We want to find, among 11 crystals of space group C2/m, one with a density of 10.30 g/cm³ give or take 0.30 g/cm³. Each candidate is calculated in turn using VASP 6.6.1 with PBEsol.

The table below lists the mean atomic mass of each candidate, which is already known.

```
candidate	mean atomic mass (u)
GaP	50.35
Ag	107.87
Sr	87.62
La2Y4O9	51.83
Ti2GeN4	32.06
TiO	31.93
K	39.10
V2H	34.30
Mg	24.30
AuBi	202.97
WSeS	98.29
```

For crystals of space group C2/m, earlier calculations suggest that mean atomic mass and density tend to rise together. The choice of the next candidate follows this trend.

The first candidate is V2H, and its density comes out at 6.12 g/cm³.

We need to go up, so we try Sr, whose mean atomic mass of 87.62 u is higher. The calculation gives 2.82 g/cm³.

The result for Sr moved away from the target, against the rule of thumb, so mean atomic mass is clearly not the only thing that matters. We need to go up, so we try Ag, whose mean atomic mass of 107.87 u is higher. The calculation gives 10.50 g/cm³.

The result lies within the tolerance, which makes this crystal the answer.